**Pressure as a handle on the lattice parameter a of Zr3Ti5Si8 (Pmm2)**

The question here is which pressure brings the lattice parameter a of Zr3Ti5Si8 (Pmm2) to 3.6899 Å, with a tolerance of 0.0020 Å. The runs were done with PBE in CP2K. The set of possible settings is limited to 0, 2, 4 and 6 GPa.

The search begins with a run at 0 GPa, which gives 3.7165 Å. Because pressure usually shortens the lattice parameters, a value that is too high calls for 2 GPa next. This run gives 3.7024 Å.

From the last two runs, a linear estimate places the target at about 3.8 GPa. At 4 GPa, the nearest available setting, we obtain 3.6902 Å. That is within the tolerance, which ends the search after three runs.